**The biaxial strain in the (001) plane at which SrEuTi2O6 (I-42m) reaches a target strain normal to the plane**

Calculations with MACE-MPA-0 in MACE were used to find the biaxial strain in the (001) plane at which SrEuTi2O6 (I-42m) has a strain normal to the plane of −1.083 %, within 0.100 %. Calculations are available only at -1.5, -0.75, +0.75 and +1.5 %.

At −0.75 %, the first calculation gave 0.593 %. So far the result is too high. It is known that a crystal that is stretched in a plane usually gets thinner across it. The search therefore moves to +1.5 %. There the value is −1.080 %. This lies within the tolerance of the target value. No further runs are needed.